This section finds, by r2SCAN calculations in VASP, the biaxial strain in the (11-20) plane at which the density of HfCo6Si2Ge4 (P-6m2) comes within 0.020 g/cm³ of 8.914 g/cm³. Calculations are available only at -2, -1, 0, +1 and +2 %.

Run 1: 0 %, result 9.032 g/cm³. The result is too high. The next setting, +2 %, was taken on the side indicated by the fact that stretching a crystal usually lowers its density. It gave 8.788 g/cm³. By a linear estimate from the two latest runs, the target lies at about +1.0 %. The run is made at +1 %, the nearest possible setting, and gives 8.910 g/cm³. This satisfies the tolerance for the target value 8.914 g/cm³, and the search ends after three runs.